The biaxial strain in the (001) plane is to be found at which GeSnO2 (P4/nmm) has a band gap of 0.952 eV, within 0.010 eV. Calculations are done with LDA (VWN) in FLEUR. Prior to these calculations, all structures had been relaxed with rev-vdW-DF2. Runs are restricted to the settings -0.8, 0, +0.8 and +1.6 %.

At +1.6 %, the first result is 1.038 eV. An extreme setting was used first and produced a result above the target. Only one side of the range is left to search. 0 % gave 0.868 eV. A straight line through the two latest results meets the target at about +0.79 %. The setting +0.8 % is taken as nearest and gives 0.956 eV. This is within the tolerance of the target, and the search ends.